## A target band gap among crystals of space group Cm that contain oxygen

Calculations with HSE06 in VASP 6.6.1 are used, one candidate at a time, to find which of 15 crystals of space group Cm that contain oxygen has a band gap of 2.990 eV to within 0.100 eV. The crystal structures had been relaxed beforehand with r2SCAN.

Listed below is the mean atomic mass of each candidate, which is already known.

| candidate | mean atomic mass (u) |
|---|---|
| La4C4S3O | 60 |
| LaTa2AlO8 | 55 |
| ZrTi2Pb3O9 | 64 |
| Zr2HfGeO8 | 47 |
| K2TaNbO6 | 45 |
| ScIn3O6 | 49 |
| La4C4SO3 | 57 |
| Zr3Hf3SN6O2 | 64 |
| La2C2SO | 58 |
| BaSrAs2O6 | 47 |
| Ta3NbO10 | 57 |
| Ba2CuAgO3 | 71 |
| Sc4HfSi2GeO14 | 32 |
| ZrHf2TiO8 | 52 |
| YScO3 | 36 |

For crystals of space group Cm that contain oxygen, earlier results indicate that a higher mean atomic mass usually comes with a smaller band gap. The search uses this as a guide. For K2TaNbO6, the first candidate, the band gap comes out as 3.527 eV. With the value too high, ScIn3O6 follows, having a higher mean atomic mass of 49 u. It gives 3.381 eV. The last two results, joined by a straight line, point to a mean atomic mass of about 60 u. With 60 u, La4C4S3O comes closest of the remaining candidates. Its result is 2.963 eV. The tolerance is satisfied, which identifies this crystal as the one the search was looking for.